Finding the biaxial strain in the (001) plane that gives ZrHfTiGeO8 (I-4) a target band gap

For ZrHfTiGeO8 (I-4), I want the biaxial strain in the (001) plane that puts the band gap at 3.589 eV, within 0.010 eV. The runs use r2SCAN in VASP 6.6.1. Only the settings 0, +0.8, +1.6 and +2.4 % can be calculated here.

My first run is at 0 % and yields 3.648 eV. At the extreme setting used first, the computed value is too high. The remaining settings lie on a single side, and +1.6 % is taken next. It gives 3.526 eV. A linear estimate from the last two runs puts the target near +0.77 %, so I run at +0.8 %, the closest available setting. It gives 3.591 eV. This is within the tolerance, so I stopped after three runs.

The table below lists all runs described above, in the order I made them.

| strain (%) | band gap (eV) |
|---|---|
| 0 | 3.648 |
| 1.6 | 3.526 |
| 0.8 | 3.591 |